# Which of the crystals that contain indium has the wanted maximum zone-centre phonon frequency without LO shift

The aim is to find, among 11 crystals that contain indium, one with a maximum zone-centre phonon frequency without LO shift of 724.7 cm⁻¹, within 20.0 cm⁻¹. Candidates are calculated one at a time with r2SCAN+D3(BJ) in the unnamed plane-wave code. The table below lists the mean nearest-neighbour distance of each candidate, taken from earlier calculations.

```
candidate	structure	mean nearest-neighbour distance (Å)
In2Ge2O7	C2/m	1.811
Ga3InSe4	P3m1	2.495
ScGaIn2O6	R3	2.025
GaInCu2O4	P-3m1	1.897
AlGaInAs3	Imm2	2.481
In2Te3	R-3m	2.931
InCuO2	P6_3/mmc	1.912
InAlN2	P-4m2	1.969
Sc3In2N5	I4/mmm	2.236
In4AsP3	Cm	2.554
YScInN3	P3m1	2.311
```

In earlier results for crystals that contain indium, crystals with a larger mean nearest-neighbour distance mostly show a lower maximum zone-centre phonon frequency without LO shift, and the candidates are chosen accordingly. The first candidate is Ga3InSe4, with a maximum zone-centre phonon frequency without LO shift of 304.1 cm⁻¹. GaInCu2O4 follows, as its mean nearest-neighbour distance of 1.897 Å is smaller and the last result was too low. The result is 748.9 cm⁻¹. Using a straight line through the last two results, the target mean nearest-neighbour distance is about 1.930 Å. Among the remaining candidates InCuO2 is closest, at 1.912 Å, and yields 732.9 cm⁻¹. That value lies within the tolerance, and the search among crystals ends here after three runs.